The question addressed is which of 12 films with (10-10) faces has an ionisation energy of 6.0 eV, within 0.1 eV. The ionisation energy is calculated one candidate at a time with LDA in VASP. The structures used here had been relaxed beforehand with PBE.

Earlier calculations provide the band gap of every candidate, as shown below.

\begin{tabular}{lrrr}
\hline
candidate & crystal structure & film & band gap (eV) \\
\hline
AlIn5N6(10-10) & P31m & 15.8 Å & 0.453 \\
MgZnSe2(10-10) & P6\_3mc & 7.2 Å & 1.717 \\
GaN(10-10) & wurtzite & 11.2 Å & 1.419 \\
SiGe3(10-10) & P6\_3mc & 13.9 Å, H-capped & 0.526 \\
AlN(10-10) & wurtzite & 5.4 Å & 2.505 \\
KAlMo2O8(10-10) & P-3m1 & 9.7 Å & 0.587 \\
ScInS3(10-10) & P6\_3/mmc & 14.4 Å & 0.774 \\
AgHF2(10-10) & R-3m & 8.9 Å & 0.756 \\
GaAs(10-10) & wurtzite & 10.6 Å & 0.734 \\
InSb(10-10) & wurtzite & 16.2 Å & 0.214 \\
InAs(10-10) & wurtzite & 11.3 Å & 0.440 \\
ZnO(10-10) & wurtzite & 11.4 Å & 0.872 \\
\hline
\end{tabular}

For films with (10-10) faces, it is known from earlier results that a larger band gap mostly goes with a higher ionisation energy. Candidates are chosen with this in mind.

A first calculation was made for InAs(10-10), giving 5.1 eV. The value is too low. The search moves to a larger band gap. For GaN(10-10), with 1.419 eV, the result is 6.0 eV. The result matches the target, 6.0 eV, and this crystal is accepted. The search is completed after two runs.